**Finding the strain along [001] under uniaxial stress that gives GaAlN2 (P4/mmm) its target minimum direct gap**

The question for GaAlN2 (P4/mmm) is at which strain along [001] under uniaxial stress its minimum direct gap reaches 2.047 eV, within 0.010 eV. We answer it with LDA calculations in GPAW. We can run the calculations at -3, -2, -1 and 0 % and at no other settings.

At 0 %, the first result is 2.180 eV.
Too high at the very first setting, which was already at the edge of the range. So the search can only continue on one side, and −2 % is the next stop. It returns 2.049 eV.
That is inside the tolerance, so the search stops here after two runs.